**Tuning the volume per atom of MgHfSi2O7 (C2) by strain along [010] under uniaxial stress**

To find the strain along [010] under uniaxial stress that brings the volume per atom of MgHfSi2O7 (C2) to 11.70 Å³ (within 0.01 Å³), a series of MACE-MPA-0 calculations was run in MACE. Only the following settings can be checked: -3, -1.5, 0, +1.5 and +3 %.

Run 1 was made at 0 % and gave 11.81 Å³.

At this stage the value is too high. Given that stretching a crystal usually gives it more volume, −3 % is the setting to try. It returns 11.67 Å³.

The target lies between the results at −3 % and 0 %, so −1.5 %, between the two, is next. It gives 11.74 Å³.

Between −3 % and −1.5 %, which are adjacent settings, the results straddle the target of 11.70 Å³. Neither falls within tolerance, so the search stops with no setting found. −3 % comes closest with 11.67 Å³, and a straight line between the two results gives roughly −2.4 %.